## Longitudinal speed of sound among crystals of space group R3m

Among 10 crystals of space group R3m, one is sought whose longitudinal speed of sound equals 8.71 km/s to within 0.20 km/s. Candidates are calculated in turn with PET-OMat-S, using UPET 0.3.1. The following table gives the mean atomic mass of every candidate, which is available beforehand:

| candidate | mean atomic mass (u) |
|---|---|
| NbGaCS | 51.7 |
| Cd5Hg3Se4S4 | 100.5 |
| Mg5Se4S | 46.9 |
| NiGeTeS | 72.7 |
| Mg2Zn5CdTe8 | 94.3 |
| TaSi4C5 | 35.3 |
| Sc3HfCu8 | 68.5 |
| AlIn4P2N3 | 59.0 |
| BaHfCCl | 90.8 |
| TiSiC2 | 25.0 |

The selection is guided by a trend found earlier for crystals of space group R3m: those with a higher mean atomic mass tend to have a lower longitudinal speed of sound.

Starting with Mg5Se4S, one obtains a longitudinal speed of sound of 4.74 km/s. As the result falls short of the target, the next candidate should have a lower mean atomic mass. TiSiC2, with 25.0 u, gives 8.71 km/s. Since this result is within the tolerance, the crystal in question is the one looked for.